## What pressure gives Y2GaInO6 (R3) the lattice parameter a we want?

At which pressure does the lattice parameter a of Y2GaInO6 (R3) reach 5.4945 Å, give or take 0.0050 Å? Calculations with PBEsol in VASP can answer that. Results can be obtained for 0, 4, 8, 12 and 16 GPa and nothing in between.

We start at 12 GPa and get 5.4178 Å. The value so far is too low. Since pressure usually shortens the lattice parameters, the next setting to try is 8 GPa, which gives 5.4387 Å. Drawing a straight line through the last two results puts the target near -2.7 GPa. We take 0 GPa, the closest setting on offer, and get 5.4942 Å. With this result inside the tolerance, the search is complete after three runs.

All of the runs mentioned so far are collected below, in the order they were done.

```
pressure (GPa)	a (Å)
12	5.4178
8	5.4387
0	5.4942
```